We search for the share of Te replaced by S that brings the refractive index of SrTe (rock salt) to 2.37 ± 0.01, using PBEsol in VASP. Calculations are available only at 0, 25, 50, 75 and 100 %.

The search begins at 25 %, with a result of 2.44. With the value too high and only one point so far, the next calculation is placed at 75 %, which yields 2.29. A linear estimate from the last two points gives about 48 %. The closest setting available, 50 %, gives 2.37. With the result this close to 2.37, within the tolerance, no further runs are needed. The search took three runs.